# A search for a set ionisation energy across films with (100) faces that contain selenium

The task is to find which of 11 films with (100) faces that contain selenium has an ionisation energy of 5.84 eV, within 0.07 eV. We calculate the ionisation energy one candidate at a time with HSE06@PBE in GPAW. The structures are relaxed with PBEsol first and then used as they are.

Earlier calculations supply the band gap for every candidate. The table collects these values.

```
candidate         crystal structure    film  band gap (eV)
Ag2Se(100)                     Cmcm   4.6 Å            2.8
GePbSeS(100)                 Pmn2_1   8.0 Å            1.4
ZrSe2(100)                   Pca2_1   6.7 Å            1.6
AlInAg2Se4(100)                 I-4   9.0 Å            1.5
Zn2CdSeS2(100)                 Imm2   7.9 Å            2.9
NaInTeSe(100)                  C2/m  12.0 Å            2.4
In2SeS(100)                  Pmn2_1   6.1 Å            1.3
Zn6Te5Se(100)                    C2   6.4 Å            2.3
Zn5Te4Se(100)                   I-4   4.7 Å            2.8
SnPb3Te2Se2(100)               C2/m  21.6 Å            0.5
LiBiTeSe(100)                Pmn2_1   6.7 Å            1.1
```

Earlier results for films with (100) faces that contain selenium show that a larger band gap mostly goes with a higher ionisation energy. This guides the choice of the next candidate.

1. The search begins with Ag2Se(100). Its ionisation energy comes out at 6.24 eV.
2. That is too high, so the next candidate has a smaller band gap: NaInTeSe(100), at 2.4 eV. It gives 6.21 eV.
3. The result exceeds the target. We move to a smaller band gap and take Zn6Te5Se(100) (2.3 eV), which yields 5.83 eV.

That value meets the target, which identifies this crystal and ends the search.